We search 13 crystals of space group R3m for a maximum zone-centre phonon frequency without LO shift of 901.4 cm⁻¹ within 30.0 cm⁻¹, running PET-MAD-S 1.6 in UPET 0.3.1 on one candidate after another.

Below, the table shows the mean atomic mass already available for all candidates.

| candidate | mean atomic mass (u) |
|---|---|
| Si7SnC8 | 26 |
| HgSnBi2 | 184 |
| AlGaSbAs | 73 |
| ZrHf2AsC | 107 |
| Mg2Pb2As3P | 90 |
| Hg5Te2Se2S | 145 |
| InBAsN | 54 |
| ZnPbSeS | 96 |
| Al3Ga4InSb8 | 91 |
| SrPbS3 | 78 |
| GaIn4Bi5 | 157 |
| GeBi2Te2Se2 | 129 |
| TiTaNb2N4 | 59 |

Within crystals of space group R3m, a higher mean atomic mass mostly means a lower maximum zone-centre phonon frequency without LO shift, as earlier results show. This trend steers the selection.

Starting with Hg5Te2Se2S, we obtain 245.8 cm⁻¹. Too low. The next choice is Si7SnC8, with a lower mean atomic mass of 26 u, and it returns 921.5 cm⁻¹. The result lies within the tolerance, so this is the crystal we look for, found after two runs.